PtP2 (Pa-3): band gap controlled by biaxial strain in the (001) plane

For PtP2 (Pa-3), the biaxial strain in the (001) plane is sought at which the band gap comes to 1.031 eV (within 0.020 eV). The runs use PBE in Quantum ESPRESSO 7.5. The geometries come from a prior relaxation with PBEsol. The accessible settings are limited to -1.5, 0, +1.5 and +3 %.

At 0 % the first run gives 1.210 eV.

Too high. With one run the direction is unknown, so a second run is made at +3 %. It gives 0.865 eV.

A linear estimate from the last two runs gives about +1.6 %. The next run uses the nearest setting, +1.5 %, and gives 1.034 eV.

This matches the target of 1.031 eV within the tolerance, so the search ends after three runs.

The table lists every run, in order of execution.

| strain (%) | band gap (eV) |
|---|---|
| 0 | 1.210 |
| 3 | 0.865 |
| 1.5 | 1.034 |